We look among 12 crystals of space group P3m1 for a Young's modulus of 68.3 GPa within 9.0 GPa, calculating one candidate after another with PET-OMAD-S in UPET.

Each candidate's mean nearest-neighbour distance, taken from earlier calculations, is listed below.

```
candidate   mean nearest-neighbour distance (Å)
AlGaInP3                                 2.3861
Ta2V2CN                                  2.0673
CdSnTeSe                                 2.7658
TaNb3Si2C6                               1.9892
GeSnPb4                                  2.8523
MgZn2SeS2                                2.3743
Ta2V3MoC6                                2.1156
Be5CdTe3S3                               2.2454
HgPb2TeS2                                2.7312
Ga3InAsN3                                2.0356
Pd4Te5Se3                                2.6131
AlB5Sb6                                  2.2926
```

Earlier results for crystals of space group P3m1 show that those with a larger mean nearest-neighbour distance mostly have a lower Young's modulus. This guides the choice. Start with Ta2V3MoC6: 424.7 GPa. To come down, the search turns to a larger mean nearest-neighbour distance: GeSnPb4 (mean nearest-neighbour distance 2.8523 Å) yields 27.5 GPa. Linear estimate from the last two results: mean nearest-neighbour distance about 2.7766 Å. Closest remaining: CdSnTeSe at 2.7658 Å, result 18.7 GPa. Against the rule of thumb, CdSnTeSe lands further from the target. Mean nearest-neighbour distance alone does not decide, and the search goes on. To bring the value up toward the target, we try HgPb2TeS2, with a smaller mean nearest-neighbour distance of 2.7312 Å. The result is 15.8 GPa. The result for HgPb2TeS2 moved away from the target, against the rule of thumb, so mean nearest-neighbour distance is not all that counts. The search continues. Since the value is below the target, the next choice is AlGaInP3, whose mean nearest-neighbour distance is smaller at 2.3861 Å. The result is 93.8 GPa. Too high, hence Pd4Te5Se3, with mean nearest-neighbour distance 2.6131 Å, which is larger. It gives 64.4 GPa. This crystal is therefore the answer, found after six runs.